Finding a desired ionisation energy among films that contain oxygen

We search 8 films that contain oxygen for an ionisation energy of 4.15 eV. The tolerance is 0.05 eV. Candidates are calculated one after the other with SCAN+rVV10 in VASP 6.6.1. The structures come from an earlier relaxation with HSE06.

Known values of band gap from earlier calculations:

```
candidate         crystal structure    film  band gap (eV)
TaGaO4(001)                    P2/c   7.4 Å            3.4
LaBiO4(001)                    C2/c  10.3 Å            1.2
ZnGeO3(001)                    Pnma  10.0 Å            1.9
CaSnO3(11-20)                   R-3  11.0 Å            2.8
Sr2ScBiO6(11-20)                R-3  11.6 Å            1.8
GeO2(101)                  P4_12_12   8.2 Å            3.9
Ca2PtO4(100)                   Pbam   5.7 Å            0.4
Bi2SeO6(110)                   Ccce   8.0 Å            3.0
```

For films that contain oxygen, band gap and ionisation energy mostly rise together in earlier results. A larger band gap therefore suggests a higher ionisation energy.

We start with CaSnO3(11-20). It gives 6.56 eV. Since the value is too high, we try LaBiO4(001). Its band gap of 1.2 eV is smaller. The result is 5.99 eV. Too high, so a crystal with a smaller band gap is tried: Ca2PtO4(100), at 0.4 eV, which gives 4.15 eV. The result is close enough to 4.15 eV, so this is the crystal looked for.